**Finding a crystal with a given phonon-limited resistivity at 300 K among crystals of four elements**

Which of 11 crystals of four elements has a phonon-limited resistivity at 300 K of 20.3 μΩ cm, within 1.0 μΩ cm? We calculated the phonon-limited resistivity at 300 K with PBEsol in the unnamed plane-wave code, one candidate at a time.

For each candidate, the Drude plasma energy is known from earlier calculations, as shown in the following table.

```json
[
  {"candidate": "Al3NiPtIr", "structure": "P4mm", "Drude plasma energy (eV)": 5.278},
  {"candidate": "Zr2HfCN2", "structure": "P3m1", "Drude plasma energy (eV)": 7.133},
  {"candidate": "ZrHfCN", "structure": "R3m", "Drude plasma energy (eV)": 6.641},
  {"candidate": "WMoSi3Ge", "structure": "P4mm", "Drude plasma energy (eV)": 2.540},
  {"candidate": "Al3NiPtRh", "structure": "P4mm", "Drude plasma energy (eV)": 5.406},
  {"candidate": "WMoSiGe", "structure": "P3m1", "Drude plasma energy (eV)": 3.596},
  {"candidate": "TiAlCuW", "structure": "F-43m", "Drude plasma energy (eV)": 2.527},
  {"candidate": "TaNb2WC2", "structure": "P3m1", "Drude plasma energy (eV)": 4.338},
  {"candidate": "TaNbVN3", "structure": "P-6", "Drude plasma energy (eV)": 2.827},
  {"candidate": "HfTaNbC3", "structure": "Imm2", "Drude plasma energy (eV)": 6.296},
  {"candidate": "TiNbSiGe", "structure": "Cmm2", "Drude plasma energy (eV)": 4.693}
]
```

The choice of candidates followed a trend from earlier results for crystals of four elements. In these, the phonon-limited resistivity at 300 K mostly falls as the Drude plasma energy rises.

1. ZrHfCN was calculated first. It gives 11.0 μΩ cm.
2. The value is too low. The next candidate, Al3NiPtRh, has a lower Drude plasma energy of 5.406 eV and gives 13.3 μΩ cm.
3. The result falls short of the target. TaNb2WC2, with its lower Drude plasma energy of 4.338 eV, gives 19.9 μΩ cm.

It is therefore the crystal we were looking for. The search took three runs.